# Finding the pressure at which VPt (Pmma) reaches a target volume per atom

The target for VPt (Pmma) is a volume per atom of 13.261 Å³, within 0.030 Å³. The setting to find is the pressure, and PET-OMAD-S calculations in UPET are used for it. The available settings are 0, 2.5, 5 and 10 GPa, and no others.

The first run, at 0 GPa, gives 13.761 Å³.

So far the result is too high. We know that pressure lowers the volume per atom. That points to 2.5 GPa, which gives 13.625 Å³.

The linear estimate from the last two runs is about 9.2 GPa. The closest available setting is 10 GPa, and it gives 13.257 Å³.

That is within the tolerance, so the search stops here.

Here are the runs from this text, listed in order.

| pressure (GPa) | volume per atom (Å³) |
|---|---|
| 0 | 13.761 |
| 2.5 | 13.625 |
| 10 | 13.257 |